For In5Ag3Au2Sn2 (Cm), a volume per atom of 21.785 Å³ is wanted, within 0.020 Å³. The biaxial strain in the (001) plane that gives it is found from PBEsol calculations in VASP. Calculations can be carried out at -1, 0, +1 and +2 %, and at no other settings.

At 0 %, a first value of 21.700 Å³ is obtained. +2 % is chosen next. The reason is that the current value is too low and stretching a crystal usually gives it more volume. The run at +2 % gives 21.941 Å³. From a linear estimate, the target is expected near +0.7 %. So +1 % is used, as the closest setting. The result is 21.796 Å³. The target of 21.785 Å³ is therefore reached within the tolerance. The search stops here.